## Finding the strain along [001] under uniaxial stress that gives InAs (zinc blende) a chosen volume per atom

The question is at which strain along [001] under uniaxial stress the volume per atom of InAs (zinc blende) reaches 28.413 Å³, within 0.020 Å³. Calculations with r2SCAN in VASP 6.6.1 answer it. The available runs are limited to -2.4, -1.2, 0, +1.2 and +2.4 %.

The first setting is 0 %. It gives 28.498 Å³. The result so far is too high. Since stretching a crystal usually gives it more volume, the next setting is -2.4 %. It gives 28.314 Å³.

A linear estimate from the last two runs puts the target near -1.1 %. The closest available setting is -1.2 %, which gives 28.402 Å³. This is within the tolerance. The search ends here.